**Biaxial strain in its plane required for a target minimum direct gap in Bi2Te2S (single layer)**

This search looks for the biaxial strain in its plane that gives Bi2Te2S (single layer) a minimum direct gap of 1.17 eV, with a tolerance of 0.01 eV. All runs use PBE in GPAW. The available settings are limited to 0, +1, +2 and +4 %.

Starting at 0 % gives a value of 1.22 eV.
The starting setting lay at the limit of the range, and its value exceeded the target. All remaining candidates lay on one side of it. +1 % was tried next and gave 1.16 eV.
This lies within the tolerance of the target, so the search ends.